Tuning the pressure to reach a chosen lattice parameter a in Nb (bcc)

The goal is a lattice parameter a of 3.2891 Å for Nb (bcc), within 0.0020 Å. We look for the pressure that gives it. The runs use EAM in LAMMPS 22 Jul 2025. The catch is that runs exist for 0, 1.5, 3 and 6 GPa and for nothing in between.

Start with 0 GPa. The value comes out at 3.3079 Å. Right now we are too high. From physics, pressure usually shortens the lattice parameters. So the next run should use 1.5 GPa. That run gives 3.2978 Å.

Draw a straight line through the last two runs. It hits the target at about 2.8 GPa. The nearest setting we can use is 3 GPa, and it gives 3.2881 Å. This meets the target 3.2891 Å within the tolerance. No more runs are needed.

This table puts every run from the text in one place. It keeps the order in which they ran.

| pressure (GPa) | a (Å) |
|---|---|
| 0 | 3.3079 |
| 1.5 | 3.2978 |
| 3 | 3.2881 |